The aim is to find the share of In replaced by Al at which In2AsP (Cm) has a lattice parameter a of 4.280 Å, to within 0.020 Å. Each run uses PBE in VASP 6.6.1. Only the settings 0, 25, 62.5, 75 and 100 % can be computed.

The search begins at 75 %, which gives 4.046 Å. The value is below the target, but the direction of change is not yet known. At 25 %, a second run gives 4.213 Å. The last two runs, joined by a straight line, meet the target near 5 %. Of the available settings, 0 % is closest. It gives 4.291 Å. This is within the tolerance, and the search ends.